A target density of 5.008 g/cm³, with a tolerance of 0.005 g/cm³, is set for NbSiC2 (P3m1). The required strain along [11-20] under uniaxial stress is located by calculations with PET-OMAD-S in UPET. No settings other than -2, -1, 0, +1 and +2 % can be used for runs.

A value of 4.954 g/cm³ results from the initial run at 0 %. Because stretching a crystal usually lowers its density, and the value so far is too low, the search was moved to −1 %. A value of 4.980 g/cm³ was found. A linear estimate from the last two runs places the target at about −2.1 %. The run is made at −2 %, the nearest available setting, and gives 5.009 g/cm³. This lies within the tolerance of the target, and the search is stopped here.